## Looking through crystals of space group I4/mmm for a set maximum zone-centre phonon frequency without LO shift

The task is to find, among 12 crystals of space group I4/mmm, one with a maximum zone-centre phonon frequency without LO shift of 209.0 cm⁻¹, give or take 9.0 cm⁻¹. Each candidate is calculated in turn with PET-OMAD-S in UPET.

The following table lists the known mean atomic mass of each candidate:

| candidate | mean atomic mass (u) |
|---|---|
| TaAl3 | 65.47 |
| YAg2 | 101.55 |
| BaZn2Si2 | 64.85 |
| ZrAg2 | 102.32 |
| Zr2Ag | 96.77 |
| NbPd3 | 103.04 |
| LaPd2Si2 | 81.58 |
| CsO2 | 54.97 |
| InAu2 | 169.59 |
| LuAg2 | 130.24 |
| NbNi3 | 67.25 |
| Pd2W | 132.23 |

Earlier results for crystals of space group I4/mmm show a pattern. Those with a higher mean atomic mass mostly have a lower maximum zone-centre phonon frequency without LO shift. That helps steer the search. We start with LaPd2Si2. The calculation gives 359.1 cm⁻¹. That is too high, so the next candidate should have a higher mean atomic mass. The choice is YAg2, whose mean atomic mass is 101.55 u. It gives 176.9 cm⁻¹. The last two results define a straight line. It reaches the target at a mean atomic mass of roughly 98.03 u. Zr2Ag, at 96.77 u, is the nearest candidate left, and it gives 202.9 cm⁻¹. The result for Zr2Ag is 202.9 cm⁻¹, which meets the target of 209.0 cm⁻¹. The search needed three runs.